This experiment searches 10 crystals that contain barium for a mean nearest-neighbour distance of 2.00 Å, allowing 0.03 Å either way. Each candidate is calculated separately with r2SCAN, using the unnamed plane-wave code. As a guide, the mean atomic mass of each candidate, already known, is listed in the following table.

| candidate | structure | mean atomic mass (u) |
|---|---|---|
| Ba3MgNb2O9 | P-3m1 | 51 |
| Ba3HfSn2O9 | P-3m1 | 65 |
| BaO2 | fluorite | 56 |
| BaMg2Ge2 | I4/mmm | 66 |
| BaAl2SnO6 | P4/mmm | 41 |
| BaNaNb2O6 | P4/mmm | 44 |
| BaTiAl2O6 | R32 | 34 |
| Ba3ZrSn2O9 | P4/mmm | 59 |
| Ba2Al3FeO8 | P3 | 39 |
| Ba2YCu3O8 | P4/mmm | 49 |

Earlier results for crystals that contain barium show that those with a higher mean atomic mass mostly have a larger mean nearest-neighbour distance. This guides the choice of the next candidate. The first run is for BaMg2Ge2 and gives 2.88 Å. The value is too high. We move to a lower mean atomic mass and take Ba2Al3FeO8 (39 u), which gives 1.91 Å. Assuming a linear relation through the last two results, the target corresponds to a mean atomic mass of about 42 u. The remaining candidate closest to this is BaAl2SnO6, with a mean atomic mass of 41 u, and it yields 2.00 Å. With this the search is complete. This crystal meets the target of 2.00 Å within the tolerance.